Target: a lattice parameter b of 5.7714 Å for BaZr2PbO6 (Amm2), within 0.0050 Å. Setting: pressure. Method: PET-OMAD-S in UPET 0.3.1. Calculations are available only at 0, 3, 6, 9 and 12 GPa.

At 6 GPa, the result is 5.8141 Å. Because pressure usually shortens the lattice parameters, a result that is too high points to 12 GPa. That setting gives 5.7584 Å. Since the target lies between the runs at 6 GPa and 12 GPa, we choose 9 GPa. It gives 5.7852 Å. No setting meets the tolerance. The target of 5.7714 Å lies between the results for 9 GPa and 12 GPa, two neighbouring settings. The closer one is 12 GPa, with 5.7584 Å. A straight line between the two results reaches the target near 10.5 GPa.

The table below lists all runs in the order in which they were made.

| pressure (GPa) | b (Å) |
|---|---|
| 6 | 5.8141 |
| 12 | 5.7584 |
| 9 | 5.7852 |